**Exercise: choosing among crystals that contain aluminium by longitudinal speed of sound**

Which of these 12 crystals that contain aluminium reaches a longitudinal speed of sound of 4.5 km/s, within 0.2 km/s? Candidates are calculated singly with WC in SIESTA 5.4.2. Start from mean nearest-neighbour distance, known for each candidate from earlier calculations.

```
candidate      structure  mean nearest-neighbour distance (Å)
TiAl              P4/mmm                               2.8016
Ta2Al3Co            R-3m                               2.5897
AlGa2           fluorite                               2.6735
Al3InP4            P-43m                               2.4070
Al2Au       antifluorite                               2.6180
Al2Pt       antifluorite                               2.5738
Al2S3               R-3c                               2.3849
AlP          zinc blende                               2.3798
AlGaAg2Te4           I-4                               2.6676
AlInAs2            I-42d                               2.5127
CaAl2C2             P2/m                               2.0906
AlGaBi2             P3m1                               2.7597
```

For crystals that contain aluminium, earlier results show that those with a larger mean nearest-neighbour distance mostly have a lower longitudinal speed of sound, so the choice follows mean nearest-neighbour distance.

1. We start with AlInAs2: 4.8 km/s.
2. Too high, so the next pick has a larger mean nearest-neighbour distance: Al2Pt, 2.5738 Å, giving 4.8 km/s.
3. To bring the value down, we choose a larger mean nearest-neighbour distance. Ta2Al3Co has 2.5897 Å and gives 6.0 km/s.
4. With Ta2Al3Co, the result departs from the target despite the rule of thumb. Mean nearest-neighbour distance is therefore not everything, and we proceed. Since the value is too high, AlGaBi2 follows, its mean nearest-neighbour distance being larger at 2.7597 Å. It yields 3.3 km/s.
5. Linear estimate from the last two results: a mean nearest-neighbour distance of about 2.6841 Å. The closest remaining candidate is AlGa2, at 2.6735 Å. It gives 3.7 km/s.
6. This is too low, so a crystal with a smaller mean nearest-neighbour distance comes next: Al2Au, with a mean nearest-neighbour distance of 2.6180 Å. It gives 4.6 km/s.

This crystal meets the tolerance and ends the search.